Crystals that contain magnesium: selection of a candidate by refractive index at 589 nm with excitons

The task is to identify which of 9 crystals that contain magnesium has a refractive index at 589 nm with excitons of 2.79, within 0.03. The refractive index at 589 nm with excitons is calculated with HSE06+BSE in VASP 6.6.1, one candidate at a time. The crystal structures used in these calculations had previously been relaxed with r2SCAN. Known values of the mean atomic mass are listed for each candidate in the table below.

```
candidate         mean atomic mass (u)
MgZnO2 (Pmmn)                       30
CaMgO2 (Pmmn)                       24
MgZn3O4 (Pmmm)                      36
MgGeO3 (R-3)                        29
MgZn2S3 (Cmc2_1)                    42
CaMgSn2O6 (R3)                      40
Mg6SeS5 (P-62m)                     32
BaMgC4 (Cmmm)                       35
MgSe (rock salt)                    52
```

Earlier results for crystals that contain magnesium show that those with a higher mean atomic mass mostly have a higher refractive index at 589 nm with excitons. This guides the choice of candidates.

MgZn2S3 is calculated first. Its refractive index at 589 nm with excitons is 2.42. Since the result is too low, the search moves to a higher mean atomic mass. The candidate MgSe, whose mean atomic mass is 52 u, gives 2.77. This result matches the target within the tolerance, so the crystal is the one being looked for. The search required two runs.